To find the biaxial strain in the (0001) plane that gives MgI2 (R-3m) a mean nearest-neighbour distance of 2.9310 Å (within 0.0030 Å), we ran a series of PBE+D3(BJ) calculations in GPAW. Only the settings -1.5, 0, +1.5 and +3 % can be used here, so any value in between has to be judged from these runs.

We start at 0 %. This gives 2.9123 Å. At this point the result is too low. It is known that stretching a crystal usually moves its atoms apart. Following that, the next run uses +3 %, and the value there is 2.9465 Å. The last two runs suggest, by a straight line, a setting of about +1.6 %. At +1.5 %, the closest available, the result is 2.9292 Å. This is acceptably close to the target of 2.9310 Å, so the search is complete.